# Notes on biaxial strain in the (0001) plane and the target band gap of SrGaSiH (P3m1)

The band gap of SrGaSiH (P3m1) should come to 0.292 eV (tolerance 0.010 eV). The biaxial strain in the (0001) plane is varied, and each setting is calculated with PBEsol in GPAW 26.7.0. Calculations are limited to -2, -1, 0, +1 and +2 %.

At -1 % the result is 0.367 eV.

Too high so far, and one run does not show which way to go. A second run at +1 % gives 0.223 eV.

Drawing a straight line through the two latest results points to roughly 0.0 %. At 0 %, the nearest setting, the value is 0.288 eV.

Target reached, and the search ends after three runs.